**Search over pressure for a set mean nearest-neighbour distance of HfTiO4 (I-4m2)**

The question is which pressure brings the mean nearest-neighbour distance of HfTiO4 (I-4m2) to 1.952 Å, within 0.002 Å. Calculations with PBE in Quantum ESPRESSO 7.5 answer it. The set of possible settings is limited to 0, 5, 10 and 15 GPa.

Run one is at 0 GPa. It gives 1.998 Å. So far the result is too high. Since pressure usually brings the atoms closer together, the next setting is 5 GPa. It gave 1.981 Å.

A straight line through the last two runs reaches the target near 13.5 GPa. The nearest available setting is 15 GPa. It gives 1.952 Å. The result lies within the tolerance. No further runs are needed.

The runs are collected below. They are listed in the order they were carried out.

| pressure (GPa) | mean nearest-neighbour distance (Å) |
|---|---|
| 0 | 1.998 |
| 5 | 1.981 |
| 15 | 1.952 |